The question addressed here is at which pressure the product of resistivity and mean free path of MgAg (CsCl type) comes to 9.061 ×10⁻¹⁶ Ω m², allowing a deviation of 0.050 ×10⁻¹⁶ Ω m². Calculations with PBE+D4, run in VASP 6.6.1, are used to answer it. The settings available for runs are 0, 5, 10 and 15 GPa, and each run uses exactly one of them.

The first run, at 0 GPa, gives 9.161 ×10⁻¹⁶ Ω m². The search began at one end of the settings, where the result turned out too high. Only one direction was left open after that, and the following run, at 10 GPa, gave 8.698 ×10⁻¹⁶ Ω m². The target now lies between the results at 0 GPa and 10 GPa, so the next run is at 5 GPa, between the two, and gives 8.903 ×10⁻¹⁶ Ω m². No available setting gives a result within the tolerance of the target. The two neighbouring settings 0 GPa and 5 GPa bracket 9.061 ×10⁻¹⁶ Ω m², and the closer of them, 0 GPa, gives 9.161 ×10⁻¹⁶ Ω m². A straight line between their results would reach the target at about 1.9 GPa.